### Tuning the minimum direct gap of LiInI2Br2 (P2/m) by biaxial strain in the (100) plane

At which biaxial strain in the (100) plane the minimum direct gap of LiInI2Br2 (P2/m) reaches 1.636 eV, within 0.005 eV, is determined below by a series of PBE+D3(BJ) calculations in GPAW. The available runs are restricted to the settings -1, 0, +1 and +2 %.

At 0 %, the first run yields 1.675 eV. The value is too high, but one run alone does not indicate the direction of change, so a second run follows at -1 %, giving 1.634 eV.

With this result the target of 1.636 eV is met within the tolerance, and the search ends. From interpolation between the runs, exactly 1.636 eV corresponds to a setting of about -0.95 %.